### The Debye temperature of crystals of three elements: a targeted search

Which of 15 crystals of three elements has a Debye temperature of 214.75 K, within 20.00 K? The Debye temperature was calculated for one candidate at a time with PBEsol in the unnamed code. The mean atomic mass is available for all candidates and is tabulated here.

| candidate | mean atomic mass (u) |
|---|---|
| Sc5AlN6 (P-3m1) | 28.0 |
| Rb4Br3Cl (Im-3m) | 77.1 |
| AlCo2Ag (P4/mmm) | 63.2 |
| Cd6SeS5 (P31m) | 76.1 |
| ScGaO3 (R32) | 32.5 |
| Ta3NbSi2 (Fmm2) | 115.3 |
| Cr2Pd3Pt5 (Pm) | 139.9 |
| TiAlMo2 (P4/mmm) | 66.7 |
| MgZn4O5 (C2/m) | 36.6 |
| Zr2Mo3N5 (P-6m2) | 54.0 |
| Sn6Te5Se (C2/m) | 119.1 |
| Ti3NbGe2 (I4mm) | 63.6 |
| LuTaO4 (Pnc2) | 70.0 |
| Ge2SnN4 (P2_1/m) | 45.7 |
| KYF4 (R-3m) | 34.0 |

Earlier results for crystals of three elements show that those with a higher mean atomic mass mostly have a lower Debye temperature. This tendency guides the choice of the next candidate.

Starting with MgZn4O5, the result is 545.13 K.

To lower the result, a candidate with a higher mean atomic mass is needed. Rb4Br3Cl, at 77.1 u, gives 166.53 K.

The last two results define a straight line. It reaches the target at a mean atomic mass of about 71.9 u. Among those left, LuTaO4 is closest, at 70.0 u, and gives 283.96 K.

Linear estimate from the last two points: target at a mean atomic mass of about 74.2 u. Closest remaining candidate: Cd6SeS5, at 76.1 u. Result: 210.17 K.

This is the crystal that was looked for, and the search concludes after four runs.